### The maximum zone-centre phonon frequency without LO shift of crystals of two elements and the search for a wanted value

Which of 13 crystals of two elements has a maximum zone-centre phonon frequency without LO shift of 550.5 cm⁻¹, within 4.0 cm⁻¹? Calculations with Tersoff in LAMMPS answer this, one candidate at a time.

The mean nearest-neighbour distance of each candidate is already known from earlier calculations and is listed in the following table.

```
candidate  structure  mean nearest-neighbour distance (Å)
Si3Ge           P2/m                                2.361
Si2Ge           C2/m                                2.367
SiGe5           Imm2                                2.418
SiGe3           R-3m                                2.417
SiGe3           C2/m                                2.410
SiGe            R-3m                                2.376
Si3Ge           Fmm2                                2.359
SiGe2           Imm2                                2.407
SiGe3         P2_1/m                                2.410
Si9Ge            R3m                                2.356
SiGe        wurtzite                                2.400
Si9Ge5           R3m                                2.378
Si3Ge           P3m1                                2.364
```

Earlier results for crystals of two elements show that those with a larger mean nearest-neighbour distance mostly have a lower maximum zone-centre phonon frequency without LO shift. This guides the choice among the candidates.

The first candidate is SiGe2, whose maximum zone-centre phonon frequency without LO shift comes out as 443.0 cm⁻¹. Since the result falls short of the target, we turn to a smaller mean nearest-neighbour distance and take Si3Ge (Fmm2), with 2.359 Å, which gives 549.9 cm⁻¹. That agrees with 550.5 cm⁻¹ within the tolerance, so this crystal is the one we were looking for.